Which of 10 crystals of space group Cm that contain sulfur has a shear modulus of 46 GPa, within 1 GPa? Candidates are calculated one by one with PET-MAD-S 1.6+D3(BJ) in UPET. For each candidate, volume per atom is already known from earlier calculations:

| candidate | volume per atom (Å³) |
|---|---|
| TiMo3Se2S6 | 18.700 |
| Li6La2SeC2S | 14.924 |
| Hg4Se3S | 26.738 |
| In4TeSeS2 | 29.515 |
| Zn4TeSeS2 | 22.027 |
| NbReMoS6 | 18.098 |
| Ga2SeS | 22.856 |
| Ga6TeSe3S2 | 24.383 |
| ZnCu2SiSeS3 | 18.329 |
| Hf2SeS3 | 23.088 |

Among crystals of space group Cm that contain sulfur, earlier results link a larger volume per atom to a lower shear modulus in most cases. The search uses this to pick the next candidate.

Starting point Hf2SeS3, result 24 GPa. This lies below the target. A crystal with a smaller volume per atom is tried next: Li6La2SeC2S, at 14.924 Å³. The result is 47 GPa. Result for Li6La2SeC2S, 47 GPa, satisfies the target of 46 GPa after two runs.